Which of 14 films that contain phosphorus has an ionisation energy of 5.260 eV, within 0.040 eV, is settled here by calculating the candidates one after another with PBE in CP2K 2026.2. The crystal structures had been relaxed beforehand with PBEsol. Earlier calculations give the band gap of each candidate, as listed below.

```
candidate,crystal structure,film,band gap (eV)
Al2PN(11-20),R3m,10.3 Å,0.79
K4HgP2(11-20),R-3m,11.2 Å,0.63
Al2In3SbP4(010),Cm,6.2 Å,0.54
AlP(110),–,"10 Å, P at the surface",1.02
GaIn3As2P2(010),Cm,10.4 Å,0.95
In5P3N2(100),Imm2,7.8 Å,0.89
GaPO4(100),I-4,7.4 Å,3.23
Na3PS4(001),–,"14 Å, S at the surface",2.44
B2PN(11-20),R3m,7.2 Å,0.19
In2SbP(11-20),R3m,6.6 Å,0.31
Al2AsP(11-20),P3m1,3.9 Å,2.10
AlBP2(11-20),P3m1,3.5 Å,1.18
Al2In3P5(100),I-4m2,6.1 Å,0.39
Al5As3P2(010),Cm,5.9 Å,0.29
```

The choice of the next candidate draws on earlier results for films that contain phosphorus: there, a larger band gap mostly accompanies a higher ionisation energy.

Starting with Al2AsP(11-20), the calculation gives 5.891 eV. With the value too high, AlBP2(11-20) follows, having a smaller band gap of 1.18 eV. It gives 5.704 eV. Too high a result points to a smaller band gap, and In5P3N2(100), at 0.89 eV, is calculated next, yielding 5.221 eV. Since the result is close enough to the target of 5.260 eV, this is the crystal sought, found after three runs.